Here we look for the biaxial strain in the (001) plane at which the band gap of Ba2HfTiO6 (P4/mmm) equals 1.884 eV, within 0.002 eV, based on PBEsol calculations in the unnamed code. Runs are available only at the following settings: -1.5, -0.75, 0, +0.75 and +1.5 %.

The search starts at +0.75 %, which gives 1.824 eV.

Too low so far. To find out which way to move, a second run is done at 0 %, with a result of 1.862 eV.

A linear estimate based on the last two runs suggests −0.43 %. Since −0.75 % is the nearest setting available, that is where the next run goes. It gives 1.884 eV.

This result is close enough to the target of 1.884 eV, and the search stops after three runs.